The aim was to identify, among 12 crystals of space group C2/m, a crystal whose formation energy is -0.9838 eV/atom to within 0.1000 eV/atom, with each candidate calculated in turn by r2SCAN in VASP 6.6.1.

For each candidate, the table below gives the mean nearest-neighbour distance obtained in earlier calculations.

\begin{tabular}{lr}
\hline
candidate & mean nearest-neighbour distance (Å) \\
\hline
Au3BiS4 & 2.4810 \\
ZrHfN2 & 2.2437 \\
Pb3Te2Se & 3.1544 \\
Si3Sn & 2.4049 \\
LaY5Ta2O14 & 2.0945 \\
TaNbRe2 & 2.7415 \\
Ge5TeSe4 & 2.7550 \\
YInN2 & 2.3329 \\
YSc5N6 & 2.2554 \\
NaTi2BiO6 & 1.9396 \\
SrCaZn4P4 & 2.5387 \\
ZrHfCo2Ni2Si4 & 2.3581 \\
\hline
\end{tabular}

Since earlier results for crystals of space group C2/m show that a larger mean nearest-neighbour distance mostly goes with a higher formation energy, the candidates are chosen with this in mind.

The search starts with SrCaZn4P4, which yields a formation energy of -0.8280 eV/atom.

As the result is too high, Au3BiS4 was taken next because of its smaller mean nearest-neighbour distance, 2.4810 Å, and it gives -0.0902 eV/atom.

The value for Au3BiS4 departs further from the target, against the expected trend, so the mean nearest-neighbour distance is evidently not the only factor. With the result above the target, we turned to ZrHfN2, whose mean nearest-neighbour distance of 2.2437 Å is smaller, and found -1.9962 eV/atom.

A linear estimate from the last two results places the target near a mean nearest-neighbour distance of 2.3697 Å. The closest remaining candidate is ZrHfCo2Ni2Si4, with 2.3581 Å. It gives -0.7540 eV/atom.

On a linear estimate from the two most recent results, the target corresponds to a mean nearest-neighbour distance near 2.3369 Å. The closest remaining candidate is YInN2, at 2.3329 Å. Its result is -0.9864 eV/atom.

Since this lies within the tolerance, this crystal is the one that was looked for, and five runs were needed in all.